Which of 11 crystals of space group Pmm2 that contain phosphorus has a mean nearest-neighbour distance of 2.51 Å within 0.01 Å? Candidates calculated in turn with WC using SIESTA 5.4.2. Known mean atomic mass for all candidates:

| candidate | mean atomic mass (u) |
|---|---|
| Al2In2AsP3 | 56.4 |
| Ga2In2AsP3 | 67.1 |
| Zn3BiP | 87.2 |
| TaNb3P4 | 72.9 |
| In2B2AsP3 | 52.4 |
| GaInSbP | 84.3 |
| GaIn3P4 | 67.3 |
| GaIn3SbP3 | 78.6 |
| AlInAsP | 61.9 |
| Ga3As2P | 65.0 |
| GaInAsP | 72.6 |

Previous results for crystals of space group Pmm2 that contain phosphorus: higher mean atomic mass, mostly larger mean nearest-neighbour distance. Used to order the candidates.

First candidate: GaInSbP. Mean nearest-neighbour distance: 2.54 Å. Above target. The next candidate, GaIn3SbP3, has a lower mean atomic mass of 78.6 u and returns 2.52 Å. Accepted as the crystal looked for. Total: two runs.